Among 14 crystals of space group Cm that contain oxygen, one is sought whose band gap lies within 0.20 eV of 5.51 eV. Candidates are calculated one after the other, using HSE06@PBE in GPAW 26.7.0. All calculations start from structures that had been relaxed with LDA.

The mean atomic mass is available for all candidates before the search. The list follows.

| candidate | mean atomic mass (u) |
|---|---|
| Y2ZrSiO7 | 37.2 |
| NaLaZr2O6 | 44.0 |
| Mg5CdO6 | 27.5 |
| MgZnO2 | 30.4 |
| Y2HfSiO7 | 45.1 |
| Zn5CdO6 | 44.6 |
| Ga2Cd3SnO8 | 51.7 |
| Na4SiGeO6 | 24.1 |
| Ge4SN4O | 39.5 |
| In2Cd3SiO8 | 51.6 |
| Ga2Cd3GeO8 | 48.4 |
| In2Cd3SnO8 | 58.1 |
| Ga2Cd3SiO8 | 45.2 |
| AlGaIn2O6 | 42.2 |

For crystals of space group Cm that contain oxygen, the band gap mostly falls as the mean atomic mass rises. Earlier results show this. The choice of the next candidate follows it.

The first run is for In2Cd3SiO8. Its band gap is 1.56 eV.

This is too low. A crystal with a lower mean atomic mass is next: MgZnO2, with 30.4 u. It gives 3.87 eV.

Below the target. The search turns to Na4SiGeO6, whose mean atomic mass is 24.1 u, a lower value. Its result is 5.37 eV.

This crystal is the one sought. The search ends.